Finding the biaxial strain in the (001) plane that gives Ba2CaAs2 (Cmc2_1) a desired minimum direct gap

Calculations with PBEsol in the unnamed code are used to determine the biaxial strain in the (001) plane at which Ba2CaAs2 (Cmc2_1) reaches a minimum direct gap of 0.909 eV, allowing a deviation of 0.007 eV. Calculations are available only at 0, +1.2, +2.4 and +3.6 %, so the answer can be given only in terms of these settings.

The first run, at +2.4 %, gives 0.924 eV. This is too high, and a single run does not show in which direction the setting should move, so a second run is made at +3.6 %, giving 0.954 eV. The direction of the last step was wrong, and the search accordingly moves to 0 %, on the other side, where the result is 0.844 eV. The target is now enclosed by the runs at 0 % and +2.4 %, so the next calculation is made at +1.2 %, in between, and it returns 0.887 eV. The search ends without a setting that meets the tolerance. The target of 0.909 eV lies between the results at the neighbouring settings +1.2 % and +2.4 %, yet neither comes close enough, the nearer being +2.4 % with 0.924 eV. A straight line between the two results would reach the target at about +1.9 %.